Finding a crystal with a given maximum atomic spin moment among crystals that contain erbium

Which of 12 crystals that contain erbium has a maximum atomic spin moment of 2.659 μB, within 0.010 μB? The maximum atomic spin moment is calculated for one candidate at a time, with PBEsol in the unnamed code.

Earlier calculations provide the volume per atom. The table shows it for each candidate.

| candidate | volume per atom (Å³) |
|---|---|
| CsErS4 (P4/nbm) | 24.3 |
| CsErSe3S (Aem2) | 27.2 |
| ErZrC2 (R-3m) | 13.6 |
| Er2Si2O7 (C2/m) | 12.8 |
| ErNbC2 (R-3m) | 12.4 |
| ErAu (Cmcm) | 23.3 |
| ErZrHf2 (Pmm2) | 23.1 |
| LiErSe2 (R-3m) | 21.9 |
| ErS2 (P4/nmm) | 18.6 |
| ErNbMo2 (P2/m) | 17.6 |
| ErHf (WC type) | 24.1 |
| ErTaC2 (R-3m) | 12.4 |

Among crystals that contain erbium, earlier results link volume per atom and maximum atomic spin moment. A larger volume per atom mostly means a smaller maximum atomic spin moment. We pick candidates on that basis.

We begin with Er2Si2O7 and get 2.882 μB. Too high. Next is LiErSe2, whose volume per atom is larger (21.9 Å³). The result is 2.722 μB. A straight line through the last two results puts the target at a volume per atom of about 25.5 Å³. Of those left, CsErS4 comes nearest, with 24.3 Å³. It gives 2.686 μB. Linear estimate for the volume per atom: about 26.1 Å³. Nearest remaining candidate: CsErSe3S, with 27.2 Å³. Result: 2.653 μB. This is the crystal we were looking for.